Here we ask which of 10 crystals that contain zirconium comes within 0.0300 Å of a mean nearest-neighbour distance of 2.4745 Å. Calculations with LDA in VASP 6.6.1 are run for one candidate after another.

The table below lists the mean atomic mass of each candidate, which is already known.

| candidate | structure | mean atomic mass (u) |
|---|---|---|
| ZrSiGe2 | Amm2 | 66.14 |
| BaSrZrTiO6 | Pmmm | 46.00 |
| Zr6HfCN6 | Cm | 58.71 |
| ZrSi | rock salt | 59.65 |
| ZrAl | P4/mmm | 59.10 |
| MgZrAlIr | F-43m | 83.68 |
| ZrW | Cmmm | 137.53 |
| ZrSi2N4 | I-42d | 29.06 |
| ZrHf2TiO8 | Pmm2 | 52.01 |
| ZrNb4N5 | I4/mmm | 53.29 |

For crystals that contain zirconium, earlier results point to a simple trend: the mean atomic mass and the mean nearest-neighbour distance tend to rise together, so a higher mean atomic mass mostly means a larger mean nearest-neighbour distance. That trend guides our choice.

We begin with MgZrAlIr, which gives 2.7516 Å. The result is above the target. We therefore move to a lower mean atomic mass and try ZrSiGe2 (66.14 u), which gives 2.4936 Å. This is the crystal we were looking for.